Finding the share of Sb replaced by As that gives InSb (zinc blende) a wanted density

At which share of Sb replaced by As does the density of InSb (zinc blende) reach 5.41 g/cm³, within 0.01 g/cm³? This is answered with MACE-MPA-0 calculations in MACE 0.3.16. Only the following settings can be run: 0, 25, 50, 75 and 100 %.

Run 1 is at 75 %. It gives 5.34 g/cm³. The value is below the target. With a single point the direction is not yet known, so we try 25 % next and get 5.41 g/cm³. With 5.41 g/cm³ at 25 %, the target is met. In total two runs were made.